At which strain along [110] under uniaxial stress does the mean nearest-neighbour distance of Sr2ZrTiO6 (I4/m) reach 2.0965 Å, within 0.0007 Å? r2SCAN calculations in VASP 6.6.1 answer this. Runs can be done only at -2.25, -1.5, -0.75 and 0 %.

The first run, at -1.5 %, gives 2.1009 Å. The value so far is too high. Since stretching a crystal usually moves its atoms apart, the next setting is -2.25 %, which gives 2.0964 Å. At -2.25 % the result, 2.0964 Å, is close enough to 2.0965 Å. The search took two runs.